Tuning the effective hole mass of ZrTiO4 (Cm) by biaxial strain in the (001) plane

The question is which biaxial strain in the (001) plane gives ZrTiO4 (Cm) an effective hole mass of 1.55 mₑ, within 0.01 mₑ. Runs at several settings with LDA in SIESTA 5.4.2 answer it. The crystal structures had been relaxed with PBEsol before these calculations. For reference, the available settings are 0, +1, +2 and +3 %, and no others.

A first run is made at 0 %. The result is 1.66 mₑ. A value above the target at the outermost setting leaves settings on one side only. The next, +1 %, yields 1.55 mₑ. The value is now close enough to 1.55 mₑ, and the search ends after two runs.